We search 9 crystals that contain indium for one with a band gap of 2.2 eV to within 0.1 eV, computing each candidate in turn with LDA in GPAW. The crystal structures were relaxed beforehand with PBEsol.

Known values of mean atomic mass for the candidates are as follows.

```
candidate   structure  mean atomic mass (u)
Ga5InP6          Pmm2                  54.1
In2Cd          I4/mmm                 114.0
GaIn3As2N2       Pmm2                  74.0
Ga3InN4         P-43m                  47.5
ScGa3In2N6         Pm                  47.3
YGa2InO6        P-3m1                  43.9
Al3InN4            Cm                  31.5
GaIn3N4          P3m1                  58.8
InSb            I-4m2                 118.3
```

The choice of the next candidate follows a trend seen in earlier results for crystals that contain indium: a higher mean atomic mass mostly accompanies a smaller band gap.

First, GaIn3As2N2 is calculated, yielding 0.0 eV. To raise the result, the search moves to a lower mean atomic mass with Al3InN4 (31.5 u), which gives 2.3 eV. This is the crystal sought, and the search ends after two runs.